# Exercise: finding a target electron affinity among films that contain oxygen

In this exercise, the electron affinity of 11 films that contain oxygen is calculated one candidate at a time, using HSE06@PBE in GPAW, until one comes within 0.100 eV of 2.053 eV. The crystal structures had been relaxed with r2SCAN before these calculations were carried out.

The table below lists the band gap of every candidate, taken from earlier calculations.

| candidate | crystal structure | film | band gap (eV) |
|---|---|---|---|
| ZnO(10-10) | wurtzite | 8.4 Å | 2.668 |
| Li2SiO3(110) | Cmc2_1 | 14.0 Å | 5.844 |
| ZrO2(100) | P4_2/nmc | 7.2 Å | 5.369 |
| Ga2O3(0001) | R-3c | 9.0 Å | 4.535 |
| TaInO4(001) | P2/c | 5.2 Å | 4.512 |
| Li2SO4(001) | P2_1/c | 7.9 Å | 7.446 |
| CaLaAlO4(100) | I4mm | 7.4 Å | 4.544 |
| BaMgC2O6(11-20) | R-3m | 10.1 Å | 5.931 |
| AlInO3(11-20) | R3m | 8.1 Å | 3.150 |
| ZrSiGe2O8(010) | Cmmm | 9.6 Å | 3.837 |
| BaWO4(110) | I4_1/amd | 5.7 Å | 6.188 |

To guide the choice, we rely on earlier results for films that contain oxygen: where the band gap is larger, the electron affinity is mostly smaller.

The first candidate is Ga2O3(0001), whose electron affinity comes out at 3.443 eV.

This is too high, so the next candidate should have a larger band gap: BaMgC2O6(11-20), with 5.931 eV. It gives 2.008 eV.

This crystal meets the requirement, so no further candidates need to be checked.